For NaF (rock salt) I looked for the biaxial strain in the (111) plane that gives a minimum direct gap of 6.14 eV, accepting a deviation of up to 0.01 eV. The calculations were done with PBE in VASP 6.6.1. Only the following settings can be run: -2, -1, 0, +1 and +2 %.

The first run, at 0 %, gives 6.09 eV. This is below the target, but one run alone does not show the trend. The second run, at +1 %, gives 5.99 eV. The change went the wrong way, so the next setting is -2 %, on the opposite side. It yields 6.19 eV. A linear estimate from the last two points puts the target near -1.2 %. I ran the closest setting, -1 %, and got 6.14 eV. That meets the target within tolerance. I ended the search after four runs.